Among 13 crystals of space group P6_3/mmc, which one has a density of 6.4 g/cm³, within 0.2 g/cm³? To answer this, we calculate the density with PBE in VASP, one candidate after another.

The mean atomic mass requires no new calculation. The table shows it for every candidate.

| candidate | mean atomic mass (u) |
|---|---|
| GaGeSb2 | 96 |
| Mg3Zn2O | 37 |
| CaInH3 | 32 |
| AsH3 | 19 |
| KCl | 37 |
| ZnS | 49 |
| In3Cl | 95 |
| BeAs3 | 58 |
| Ni2N | 44 |
| PbTe3 | 148 |
| TmH2 | 57 |
| Mg3Br | 38 |
| Be2Se | 32 |

The choice is guided by a trend. For crystals of space group P6_3/mmc, those with a higher mean atomic mass mostly show a higher density.

The first candidate is AsH3. Its density comes out as 3.9 g/cm³. Too low. We move to a higher mean atomic mass and select BeAs3, with 58 u. There the value is 3.7 g/cm³. This result for BeAs3 runs against the rule of thumb. Other factors besides the mean atomic mass play a part. The search proceeds. To bring the value up, GaGeSb2 is taken next, with a higher mean atomic mass of 96 u. It gives 6.4 g/cm³. This crystal meets the requirement, and the search ends.